At which share of Ta replaced by Nb does the lattice parameter a of Li2TaO2 (P-3m1) come to 2.925 Å, within 0.001 Å? This is determined from PBEsol calculations carried out in VASP 6.6.1. The available runs are restricted to 0, 33.3, 66.7 and 100 %, and no intermediate settings can be computed.

Starting at 100 %, the calculation returns 2.945 Å. The search began at an extreme of the available settings. The value obtained there was too high, which leaves only settings on one side. Of these, 66.7 % is taken next and gives 2.939 Å. The value moved towards the target but not far enough. Continuing in the same direction, the run at 33.3 % gives 2.932 Å. The last step was in the correct direction but too small. A further step to 0 % yields 2.925 Å. Since this is within the tolerance, the search terminates here, having required four runs.

The following table collects all runs described above, in chronological order.

| share replaced (%) | a (Å) |
|---|---|
| 100 | 2.945 |
| 66.7 | 2.939 |
| 33.3 | 2.932 |
| 0 | 2.925 |